# Adjusting the biaxial strain in the (11-20) plane to reach a target volume per atom in Si (P6_3/mmc)

For Si (P6_3/mmc), a volume per atom of 20.71 Å³ is wanted, with a tolerance of 0.03 Å³. The biaxial strain in the (11-20) plane is changed from run to run, and the volume per atom is calculated each time with modified Tersoff in LAMMPS 22 Jul 2025. It should be kept in mind that runs are possible at 0, +1, +2 and +3 % and at no other settings.

At 0 %, the first run gives 20.05 Å³. The result obtained so far is too low. This can be corrected by using the fact that stretching a crystal usually gives it more volume. On that basis +2 % is chosen, giving 20.58 Å³. Since the last step was in the right direction but too short, the next run is made at +3 %, further along. It gives 20.70 Å³. This is within the tolerance, so the search is complete.